Using PBEsol in Quantum ESPRESSO 7.5, I searched for the share of Ni replaced by Co at which Ni3Cu (R-3m) has a net spin moment per atom of 1.09 μB, within 0.04 μB. I can only run the calculation at the following settings: 0, 16.7, 66.7, 83.3 and 100 %.

The first run, at 0 %, gives 0.40 μB. My first run used a setting at one end of the range, and its value came out too low. That leaves only the settings on one side, so I ran 66.7 % next. It gives 0.98 μB.

A straight line through the last two runs reaches the target at about 79 %. The nearest setting available is 83.3 %, which gives 1.10 μB. With this result the search is finished, after three runs in total.